The task is to find the thickness of a film with (11-20) faces that gives MgZnSeS (P3m1) an electron affinity of 3.398 eV within 0.010 eV. Each run is a PBEsol calculation in VASP 6.6.1. We can run the calculations at 4, 6, 8 and 10 Å and at no other setting.

A first calculation at 8 Å returns 3.545 eV. The value is above the target. With a single point the direction is unknown, so I tried 10 Å next, which gives 3.563 eV.

That moved away from the target, so I switched to 6 Å, on the opposite side, which gives 3.394 eV. That is within the tolerance, so the search stops here.

Below is each run in turn, in the same order as in the text above.

```
thickness (Å)  electron affinity (eV)
8                               3.545
10                              3.563
6                               3.394
```